Using PBEsol in VASP, I searched for the share of I replaced by H at which the calculated volume per atom of NaI (rock salt) equals 31.93 Å³ to within 0.50 Å³. Calculations can be carried out only at the following settings: 0, 25, 50, 75 and 100 %.

I began at 100 % and obtained 13.75 Å³.

My first run, at an end of the range of settings, fell short of the target. With every remaining setting on one side of it, I continued with 50 % and obtained 27.01 Å³.

A straight line through the last two runs reaches the target at about 31 %. The nearest available setting is 25 %, which gave 30.36 Å³.

The result approached the target but did not reach it. Going on to 0 % gave 32.90 Å³.

No available setting reached the target. The neighbouring settings 0 % and 25 % gave results on either side of 31.93 Å³, but neither fell within the tolerance. The closer of the two was 0 %, with 32.90 Å³, and a linear interpolation between them places the target at about 10 %.